Goal: find among 12 crystals that contain silver a crystal whose density is 5.118 g/cm³, within 0.100 g/cm³. Each candidate was calculated separately with r2SCAN in the unnamed plane-wave code.

For each candidate, the mean atomic mass was known beforehand:

| candidate | structure | mean atomic mass (u) |
|---|---|---|
| Y3Zn2Ag | P4/mmm | 84 |
| AlAgHg2S4 | I-42m | 83 |
| Nb3Co6AgW3 | Cm | 99 |
| InAgTeSe | P1 | 107 |
| Ca3Ag3SbP2 | P-62m | 70 |
| In2Ag2TeSe3 | Fmm2 | 101 |
| Ti2AlAg | P3m1 | 58 |
| LiCdAgSiS4 | I-4 | 48 |
| TiGa2Ag | I-4m2 | 74 |
| ZnAg2GeSe2S2 | Fmm2 | 72 |
| AgPbAs | P4_2/mmc | 130 |
| ZnCuAgSiTe4 | I-4 | 97 |

The choice followed earlier results for crystals that contain silver, in which a higher mean atomic mass was mostly accompanied by a higher density. For In2Ag2TeSe3, the first candidate, the result was 5.714 g/cm³. This was too high, so a crystal with a lower mean atomic mass came next: ZnCuAgSiTe4, whose mean atomic mass is 97 u. It gave 5.704 g/cm³. Since the result was too high, we chose AlAgHg2S4, with a lower mean atomic mass (83 u). Its result was 5.858 g/cm³. Against the rule of thumb, AlAgHg2S4 took the result further from the target. The mean atomic mass alone did not decide it, and we continued. Since the result was too high, we chose ZnAg2GeSe2S2, with a lower mean atomic mass (72 u). Its result was 5.177 g/cm³. It was within the tolerance, so this crystal was the one sought and the search stopped.